Screening crystals of space group P3m1 by effective electron mass

The question is which of 14 crystals of space group P3m1 has an effective electron mass of 0.14 mₑ, within 0.02 mₑ. We calculate the effective electron mass one candidate at a time with LDA in CP2K 2026.2. Before these calculations, the structures were relaxed with a different method, r2SCAN. From earlier calculations, the candidates have the following values of minimum direct gap:

| candidate | minimum direct gap (eV) |
|---|---|
| ScIn5N6 | 0.3 |
| YInAsN | 0.7 |
| Zn3Te2Se | 0.5 |
| MgCd7Se2S6 | 0.5 |
| GaBN2 | 3.0 |
| ScIn2N3 | 0.7 |
| Al2Ga4As3P3 | 0.7 |
| Sc5Al3N8 | 1.8 |
| Al5InP6 | 1.6 |
| ScGa5N6 | 2.0 |
| ScAl5N6 | 2.9 |
| Ga5InP6 | 0.7 |
| Al2BP3 | 1.0 |
| Zn2Cd4Se5S | 0.4 |

Within crystals of space group P3m1, the effective electron mass is mostly larger when the minimum direct gap is larger, based on earlier results. We lean on that here.

Our first run is on ScAl5N6, which gives 0.97 mₑ. Too high. Next is ScIn5N6, whose minimum direct gap is smaller at 0.3 eV, and it gives 0.07 mₑ. Too low. Next is MgCd7Se2S6, whose minimum direct gap is larger at 0.5 eV, and it gives 0.09 mₑ. From the last two runs, a linear estimate suggests a minimum direct gap near 1.0 eV. Al2BP3 is closest among the rest at 1.0 eV, and it comes out at 0.36 mₑ. Since the value is too high, we try YInAsN, which has a smaller minimum direct gap of 0.7 eV. Result: 0.13 mₑ. The search ends here after five runs: YInAsN gives 0.13 mₑ, within tolerance of the target of 0.14 mₑ.